We look for the share of Nb replaced by Ta at which Nb6HgSn (Pm-3) has a formation energy of 0.072 eV/atom, within 0.005 eV/atom. The runs use SevenNet-l3i5 in SevenNet. Admissible settings: 0, 33.3, 50, 83.3 and 100 %. No intermediate values can be computed.

At 33.3 %, the first run yields −0.002 eV/atom. Too low. To find the direction, a second run follows at 83.3 %, with the result 0.051 eV/atom. Since the last step fell short, 100 % is tried next. The result is 0.071 eV/atom. The tolerance is met, so no further run is needed.